Which of 14 sheets that contain tellurium has a work function of 4.825 eV, within 0.010 eV? We calculate the work function for one candidate at a time, with PBE+D3(BJ) in the unnamed plane-wave code. The mean nearest-neighbour distance of each candidate is known from earlier calculations:

| candidate | form | mean nearest-neighbour distance (Å) |
|---|---|---|
| ZrHfTe2Se2 | 2 layers | 2.74 |
| GaTlTeS | single layer | 2.60 |
| TiTe2 | 5 layers | 2.75 |
| ZrTe2 | 3 layers | 2.89 |
| ZrTiTe4 | 2 layers | 2.80 |
| ZrTi2SnTe8 | 3 layers | 2.79 |
| LaCeTe6 | single layer | 3.17 |
| TaGaTe4 | 3 layers | 2.75 |
| NbWTe4 | single layer | 2.74 |
| In2Te3 | parallel, Te over In | 2.93 |
| Zr4Te6SeS | single layer | 2.75 |
| TiVTe4 | single layer | 2.72 |
| Ti4Te6SeS | single layer | 2.61 |
| MoTeSe | 3 layers | 2.60 |

In earlier results for sheets that contain tellurium, the work function is mostly larger where the mean nearest-neighbour distance is larger. This is used to pick candidates.

We start with ZrTe2. Its work function comes out as 4.890 eV. Too high. We move to a smaller mean nearest-neighbour distance and take ZrTiTe4 (2.80 Å), which gives 4.882 eV. Since the value is too high, we pick TiTe2, whose mean nearest-neighbour distance is smaller at 2.75 Å. The result is 4.819 eV. This crystal is therefore the one looked for. Search complete after three runs.